We run LAMMPS with Tersoff at several values of the strain along [001] under uniaxial stress until the volume per atom of Si3Ge (Fmm2) lies within 0.008 Å³ of 21.874 Å³. Runs are possible only at -1.5, -1, -0.5 and 0 %, and the search therefore stays within this set.

Starting at −0.5 %, we find 21.895 Å³. So far the value is too high. We know that stretching a crystal usually gives it more volume. The next run therefore uses −1 % and returns 21.856 Å³. Between the adjacent settings −1 % and −0.5 % the result passes the target of 21.874 Å³, but neither value is close enough. The best available is −1 %, which gives 21.856 Å³. A linear estimate puts the target at about −0.77 %.